**Which biaxial strain in the (001) plane gives LaS (rock salt) the wanted volume per atom**

Calculations with PBE in CP2K serve to determine the biaxial strain in the (001) plane at which LaS (rock salt) reaches a volume per atom of 25.0 Å³, within 0.1 Å³. Calculations can be carried out only at the following settings: -2.4, -1.6, -0.8 and 0 %.

The search starts at 0 %, which gives 25.6 Å³.

Physically, stretching a crystal usually gives it more volume. The value so far being too high, the next run uses -1.6 % and produces 24.9 Å³. This meets the target of 25.0 Å³ within the tolerance, and no further runs are needed after two runs.